The question addressed here is what share of Al replaced by Ga gives Al2O3 (R-3c) a shear modulus of 125.1 GPa, allowing a deviation of 3.0 GPa. It is answered by calculations with r2SCAN in VASP. Results can be obtained at 0, 25, 50, 75 and 100 %, but not at intermediate or further settings.

The search begins at 100 %, where the result is 101.7 GPa. With the first run at the outermost setting and its value too low, only settings on the opposite side are left to consider. The next run, at 75 %, gives 117.8 GPa.

The last step went in the right direction but not far enough, so the next run is at 50 %, which gives 134.1 GPa. The target of 125.1 GPa lies between the results for 50 % and 75 %, which are neighbouring settings, but neither result falls within the tolerance. The closer of the two is 75 %, with 117.8 GPa. Linear interpolation between the two results places the target at about 64 %.